Search among single layers that contain bromine for a target electron affinity

The aim is to find, among 8 single layers that contain bromine, one with an electron affinity of 4.57 eV, within 0.06 eV. Candidates are calculated one after the other with PBEsol in the unnamed plane-wave code. Previous calculations provide the following mean nearest-neighbour distance for the candidates.

```
candidate,mean nearest-neighbour distance (Å)
Ge2BrN,2.1602
MgCdBr4,2.6939
IrBr3,2.4758
Sn2BrN,2.3668
AlBr3,2.4978
Pb2BrN,2.4445
MgZnBr4,2.6191
MgZnBrCl3,2.4910
```

Among single layers that contain bromine, a larger mean nearest-neighbour distance has mostly gone with a smaller electron affinity in earlier results. The search uses this as a guide.

Run 1: Sn2BrN, with an electron affinity of 4.79 eV. Since the value is above the target, the search moves to a larger mean nearest-neighbour distance. Pb2BrN, at 2.4445 Å, yields 4.77 eV. The value is too high. The candidate MgZnBrCl3 has a larger mean nearest-neighbour distance, 2.4910 Å, and its result is 3.33 eV. By a linear estimate, the target corresponds to a mean nearest-neighbour distance of about 2.4510 Å. Among the remaining crystals, IrBr3 at 2.4758 Å is closest. It gives 3.87 eV. After four runs, the search stops without a result. The target was 4.57 eV. The results and the search rule place the mean nearest-neighbour distance of the wanted crystal between 2.4445 Å and 2.4758 Å, and none of the remaining candidates has a mean nearest-neighbour distance in this interval. The nearest value came from Pb2BrN, at 4.77 eV.